Here is a search problem. For Hf2TiNbO8 (Cm), at which strain along [001] under uniaxial stress does the volume per atom come to 13.010 Å³ within 0.009 Å³? The runs use r2SCAN in VASP 6.6.1. For this exercise, a calculation can be done at -2.4, -1.2, 0, +1.2 and +2.4 %, but not in between or beyond these values.

Our first try is at 0 %, and it comes out at 13.088 Å³.

With the result too high, we use a piece of physics: stretching a crystal usually gives it more volume. That puts the next setting at -2.4 %, and the calculation gives 13.012 Å³.

That is within the tolerance of the target, so no further runs are needed.